The task is to find, among 10 crystals of four elements, one with an effective electron mass of 0.283 mₑ to within 0.020 mₑ. Candidates are calculated one by one with SCAN in GPAW. The crystal structures had previously been relaxed with PBE. The following table gives, for each candidate, the minimum direct gap as found in earlier calculations.

| candidate | minimum direct gap (eV) |
|---|---|
| ZrTiGe2O6 (Fm-3m) | 1.8 |
| Cd3SnSe2S2 (P3m1) | 1.1 |
| BeCd3Se2S2 (P3m1) | 1.4 |
| Cs2GaAgCl6 (P-3m1) | 2.7 |
| Li2NbBiO6 (R-3) | 1.8 |
| KAs4IO6 (P6/mmm) | 3.2 |
| AlGa2AsP2 (P3m1) | 1.5 |
| AlGa2SbP2 (I-4m2) | 0.7 |
| Al3SbAsP (P3m1) | 1.0 |
| KNaLi2Se2 (P4mm) | 2.7 |

The choice is guided by earlier results for crystals of four elements, in which a larger minimum direct gap is mostly accompanied by a larger effective electron mass.

The search begins with Cd3SnSe2S2, which gives 0.241 mₑ. With the result below the target, BeCd3Se2S2 follows, having a minimum direct gap of 1.4 eV, which is larger. Its result is 0.156 mₑ. The result for BeCd3Se2S2 moved away from the target, against the rule of thumb, so the minimum direct gap evidently does not decide the matter alone. With the result below the target, ZrTiGe2O6 follows, having a minimum direct gap of 1.8 eV, which is larger. Its result is 0.293 mₑ. That result is within the tolerance, and this crystal is therefore the one sought.